This section describes a search among 11 crystals that contain zinc for a minimum direct gap of 1.484 eV (tolerance 0.060 eV). Candidates were calculated sequentially with PBE in CP2K.

Earlier calculations provide the volume per atom for every candidate. These values are collected in the following table.

| candidate | volume per atom (Å³) |
|---|---|
| MgZnTe2 (P-4m2) | 32.33 |
| CaZnCdS3 (P3m1) | 25.84 |
| La2ZnP2Te (P-6m2) | 33.98 |
| ZnSiCl6 (R-3) | 21.26 |
| Zn4Si3GeN8 (P-4) | 10.86 |
| MgZn2S3 (I-4m2) | 21.32 |
| Zn3SeS2 (I-4m2) | 21.38 |
| YZnGaO4 (R3m) | 12.82 |
| ZnCdGe2O6 (R3) | 11.32 |
| ZnWO4 (F-43m) | 26.40 |
| Zn3PbTe2Se2 (R3m) | 31.53 |

Earlier results for crystals that contain zinc show that those with a larger volume per atom mostly have a smaller minimum direct gap, and this trend was used to guide the choice of candidates.

The calculation for YZnGaO4, the first candidate, gives 2.343 eV. As the result exceeds the target, we turned to ZnSiCl6, whose volume per atom is larger (21.26 Å³). The calculated value is 2.111 eV. This is too high, so a crystal with a larger volume per atom was chosen next: CaZnCdS3, with a volume per atom of 25.84 Å³. It gives 1.502 eV. This crystal is therefore the one sought, and the search ends here.